### The minimum direct gap of crystals of three elements: a screening study

The task is to find, among 12 crystals of three elements, one with a minimum direct gap of 1.156 eV, within 0.200 eV. Candidates are calculated one after another with rSCAN in GPAW 26.7.0. Before these calculations, all structures were relaxed with a different method, LDA.

The following table lists the candidates together with their known mean atomic mass.

```
candidate         structure  mean atomic mass (u)
K2BrCl                 R-3m                  48.4
TaSbO5                   Pm                  54.7
BaZrO3     cubic perovskite                  55.3
Al2AsP                 P3m1                  40.0
Zn3TeS2                P3m1                  64.6
Ga3Sb2As              I-4m2                  87.9
Cd2TeSe                P3m1                 107.8
BaTiO3                 Amm2                  46.6
TiSi3C4                P3m1                  22.5
YInN2                  P3m1                  57.9
TaGaO4               P3_121                  52.4
Ga2InAs3               Imm2                  79.8
```

For crystals of three elements, earlier results suggest that the minimum direct gap is mostly smaller where the mean atomic mass is higher. We use this as a guide. We start with BaTiO3, which gives 2.692 eV. The result lies above the target, so we pick Zn3TeS2, whose mean atomic mass of 64.6 u is higher. Its result is 0.848 eV. From a straight line through the two most recent results, the target corresponds to a mean atomic mass of about 61.6 u. The closest remaining crystal is YInN2 (57.9 u), with a result of 1.121 eV. This crystal therefore meets the target of 1.156 eV, and the search is complete.